Searching crystals of space group Pm for a given effective electron mass

We want to find, among 11 crystals of space group Pm, a crystal with an effective electron mass of 0.16 mₑ, allowing 0.03 mₑ either way. The effective electron mass is calculated one candidate after another with PBEsol in VASP. The band gap of every candidate is already known from earlier calculations, and the values are collected in the following table.

| candidate | band gap (eV) |
|---|---|
| Al7Ga2InSb6As4 | 0.304 |
| Cd8Se7S | 0.561 |
| KAgH2O2 | 0.985 |
| Zn2CdHgS4 | 0.754 |
| Al5GaSbAs5 | 0.719 |
| LaLuSc2O6 | 3.293 |
| Mg2BeCd2HgSe6 | 1.019 |
| ScAl4Ga2InO12 | 2.895 |
| HfZnAl2N4 | 2.425 |
| MgCd3S4 | 1.521 |
| Na8Tl2Br2ClF7 | 0.726 |

For crystals of space group Pm, earlier results indicate that band gap and effective electron mass mostly rise together: those with a larger band gap tend to have a larger effective electron mass. We let this steer the search.

1. For ScAl4Ga2InO12, our first candidate, the result is 0.36 mₑ.
2. This is too high, so we turn to a crystal with a smaller band gap: HfZnAl2N4, whose band gap is 2.425 eV. It gives 0.32 mₑ.
3. If the last two results are joined by a straight line, the target falls at a band gap of about 0.545 eV. The remaining candidate closest to this is Cd8Se7S, with 0.561 eV, and we find 0.06 mₑ.
4. The straight line through the two latest results meets the target at a band gap of about 1.278 eV. Among the remaining crystals MgCd3S4, with 1.521 eV, is closest, and its result is 0.16 mₑ.

This crystal is therefore the one we were looking for.